## A screen of crystals that contain platinum for a chosen longitudinal speed of sound

The question was which of 15 crystals that contain platinum had a longitudinal speed of sound of 3.99 km/s, within 0.06 km/s. We calculated the longitudinal speed of sound one candidate at a time, with PET-OMat-S in UPET. For each candidate, the mean atomic mass was known in advance. The table gives it.

```json
[
  {"candidate": "Cu3AgPt2 (P3m1)", "mean atomic mass (u)": 114.78},
  {"candidate": "ZrTiPt2Si2 (Pmn2_1)", "mean atomic mass (u)": 97.57},
  {"candidate": "Co2PtRh (Cmmm)", "mean atomic mass (u)": 103.96},
  {"candidate": "MnNi2Pt (R-3m)", "mean atomic mass (u)": 91.85},
  {"candidate": "CoNi4Pt3Si8 (Pm)", "mean atomic mass (u)": 68.98},
  {"candidate": "LiTiFePt (F-43m)", "mean atomic mass (u)": 76.43},
  {"candidate": "Zr2CuPt (P4/mmm)", "mean atomic mass (u)": 110.27},
  {"candidate": "PtMo3 (Pm-3n)", "mean atomic mass (u)": 120.73},
  {"candidate": "Pt3Ru (Cu3Au type)", "mean atomic mass (u)": 171.58},
  {"candidate": "NiPd2Pt (Pmm2)", "mean atomic mass (u)": 116.65},
  {"candidate": "Al6Pt6W (Cm)", "mean atomic mass (u)": 116.63},
  {"candidate": "CaPt2 (cubic Laves)", "mean atomic mass (u)": 143.41},
  {"candidate": "FeCoPt2 (Pmmm)", "mean atomic mass (u)": 126.23},
  {"candidate": "Al5CoNiPt2Ru (Amm2)", "mean atomic mass (u)": 74.38},
  {"candidate": "Co2NiPt (Pmmm)", "mean atomic mass (u)": 92.91}
]
```

Earlier results for crystals that contain platinum showed a pattern. Those with a higher mean atomic mass mostly had a lower longitudinal speed of sound. This guided the choice.

Al5CoNiPt2Ru was calculated first. The longitudinal speed of sound was 5.34 km/s. Too high. The next candidate needed a higher mean atomic mass. CaPt2 had 143.41 u and gave 3.96 km/s. This was the crystal we were looking for. The search stopped.